Runs with rVV10 in the unnamed code search for the share of Te replaced by Se that brings the mean nearest-neighbour distance of Te (P3_121) to 2.4678 Å, within 0.0200 Å. The available settings are 0, 16.7, 50, 83.3 and 100 %, and nothing in between can be run.

Run one: 16.7 %, giving 2.8192 Å.
The value exceeds the target. To find the direction, a second run is made at 83.3 %. Result: 2.5099 Å.
By a linear estimate, the target lies near 92 %. The next run uses the nearest setting, 100 %, and returns 2.4662 Å.
That is within the tolerance of the target, so the search ends.